# Picking one of the films that contain gallium by its surface energy

Which of 9 films that contain gallium has a surface energy of 0.39 J/m², within 0.01 J/m²? To find out, we calculate the surface energy for one candidate after another with PBEsol in the unnamed code.

For each candidate, the mean nearest-neighbour distance is known from earlier work, and the table below summarises it.

```
candidate	crystal structure	film	mean nearest-neighbour distance (Å)
Al4GaSb5(100)	Imm2	8.7 Å	2.65
GaInAg2Se4(100)	I-4	9.0 Å	2.44
GaInO3(001)	C2/m	17.7 Å	1.90
Ga2In3As3P2(11-20)	R3m	8.2 Å	2.46
Ga2HgSe2(010)	C2/m	9.3 Å	2.54
Ga2InB2Sb5(11-20)	R3m	4.1 Å	2.38
AlGaBi2(11-20)	P3m1	6.7 Å	2.73
GaInS2(100)	Pmn2_1	5.7 Å	2.30
GaInSb2(010)	Cm	11.3 Å	2.88
```

To pick candidates, we rely on what earlier results for films that contain gallium show: those with a larger mean nearest-neighbour distance mostly have a lower surface energy.

The search begins with GaInO3(001), at 1.45 J/m². Because the result is too high, we choose AlGaBi2(11-20) next, whose mean nearest-neighbour distance of 2.73 Å is larger. Its value is 0.39 J/m². This crystal therefore fulfils the search, which ends after two runs.